The lattice parameter c of AlGaIn2Sb4 (Pmm2) as a function of share of Sb replaced by As

We searched for the share of Sb replaced by As that brought the lattice parameter c of AlGaIn2Sb4 (Pmm2) to 6.097 Å, to within 0.020 Å, using PBEsol calculations in VASP 6.6.1. Only a fixed set of settings was available for the simulations: 0, 25, 50, 75 and 100 %.

At 25 %, the starting point, the result was 6.200 Å. Too high, and with only one point the direction was unknown. A second run at 75 % gave 5.971 Å. A straight line through the last two runs reached the target at about 47 %. The nearest available setting was 50 %, which gave 6.105 Å. That settled it. The result lay within the tolerance, and three runs had been enough.